Search across 11 crystals of three elements. Target volume per atom: 51.37 Å³ ± 0.90 Å³. Each candidate is run with PBEsol in VASP 6.6.1. Known mean atomic mass for each candidate:

| candidate | mean atomic mass (u) |
|---|---|
| LiTi2P3 (P-3m1) | 32.6 |
| ZrSiS (P4/nmm) | 50.5 |
| Zn2SeS (P-4m2) | 60.4 |
| KTaO3 (cubic perovskite) | 53.6 |
| YPd2P2 (I4/mmm) | 72.7 |
| Mg3Zn5O8 (Cm) | 33.0 |
| K3NaS2 (P-6m2) | 34.1 |
| Li3AsF6 (Fm-3m) | 21.0 |
| LiAuO4 (P4/mmm) | 44.7 |
| Cs2IBr (R-3m) | 118.2 |
| MgSnSb2 (P3m1) | 96.6 |

The choice follows a trend seen before in crystals of three elements. A higher mean atomic mass there mostly means a larger volume per atom.

The first crystal calculated is LiTi2P3, with a volume per atom of 15.75 Å³. This lies below the target. A crystal with a higher mean atomic mass is tried next: Cs2IBr, at 118.2 u. The result is 51.04 Å³. This crystal meets the target within tolerance. The search stops here.